### A target minimum direct gap among crystals of space group Pm

There are 15 crystals of space group Pm to choose from. We want one whose minimum direct gap is 1.14 eV, within 0.04 eV, and we calculate one candidate at a time with PBE+D3(BJ) in the unnamed plane-wave code.

For every candidate, the volume per atom is already known from earlier calculations. Here they are.

```
candidate,volume per atom (Å³)
Bi3SbTe6,33.2
CdSnO2,17.2
Al8Se5S3,23.5
Ir2Br3Cl3,26.4
W4Se7S,19.6
Sb4Te2SeS3,26.7
Mo4Se7S,19.4
Sc3SbTe3Se3,26.9
ZnSnO2,16.5
Mo4Te3Se5,21.5
WMo3Se2S6,18.0
Bi4Te3Se3,30.5
CrTeO6,14.5
GaInSe2,26.8
WSeS,18.6
```

For crystals of space group Pm, earlier results suggest a pattern. Where the volume per atom is larger, the minimum direct gap is mostly smaller. We let this guide the search. We start the search with WMo3Se2S6 and obtain 1.31 eV. Too high. To bring the value down, we move to a larger volume per atom. The next candidate is Mo4Te3Se5 with 21.5 Å³, and it gives 0.86 eV. From the last two points, a straight line gives a volume per atom of about 19.3 Å³ for the target. We pick Mo4Se7S, whose volume per atom of 19.4 Å³ is nearest, and obtain 1.05 eV. A linear estimate from the last two results points to a volume per atom of about 18.4 Å³. Among the remaining crystals, WSeS is closest at 18.6 Å³, and it yields 1.16 eV. That value is near enough to the target, and we stop here with this crystal.